### The strain along [0001] under uniaxial stress needed for a chosen volume per atom in SiGe3 (P-6m2)

For SiGe3 (P-6m2), which strain along [0001] under uniaxial stress brings the volume per atom to 21.54 Å³, within 0.04 Å³? We calculate it with PET-OMAD-S, using UPET. Only -3, -1.5, 0, +1.5 and +3 % are possible settings for a run here.

Starting from 0 %, we obtain 21.96 Å³. So far the result is too high. The physics helps here: stretching a crystal usually gives it more volume. Following that, we run -1.5 % and obtain 21.76 Å³. A straight line through the last two runs reaches the target at about -3.2 %. The nearest available setting is -3 %, and it gives 21.56 Å³. That lands within the tolerance around the target 21.54 Å³, and we stop.